Dependence of the volume per atom of Pb2SeS (P4/mmm) on pressure

Calculations with PBEsol in VASP were used to establish at which pressure the volume per atom of Pb2SeS (P4/mmm) comes to 26.661 Å³, with a tolerance of 0.080 Å³. Calculations are available only at 0, 1, 2, 3 and 4 GPa.

The first run, at 0 GPa, gave 27.098 Å³. It is known that pressure lowers the volume per atom. Because the current value is too high, 2 GPa was chosen next, and it yielded 26.221 Å³.

A straight line through the last two runs reaches the target at about 1.0 GPa. The nearest available setting, 1 GPa, gave 26.646 Å³. This is within the tolerance of the target, and the search was ended after three runs.